Goal: among 8 crystals of space group Pmm2, one with a shear modulus of 51.52 GPa, within 7.00 GPa. Candidates run one by one with PBEsol in the unnamed code.

From earlier calculations, the candidates have the following volumes per atom.

```
candidate   volume per atom (Å³)
VW2MoC4                    9.960
NbWSiC                    13.381
ZnCdSeS                   23.408
Hg4SeS3                   26.188
WMoSiN                    12.592
Ti2TaMoSi4                14.746
VWC2                       9.681
Si7Sn                     21.553
```

Earlier results for crystals of space group Pmm2 show that those with a larger volume per atom mostly have a lower shear modulus. This guides the choice.

First candidate: VW2MoC4, shear modulus 233.25 GPa.

The result is too high, so ZnCdSeS follows, its volume per atom larger at 23.408 Å³. Result 22.34 GPa.

Linear estimate from the last two results: volume per atom about 21.547 Å³. Closest remaining is Si7Sn, at 21.553 Å³, giving 53.63 GPa.

This is the crystal sought, found after three runs.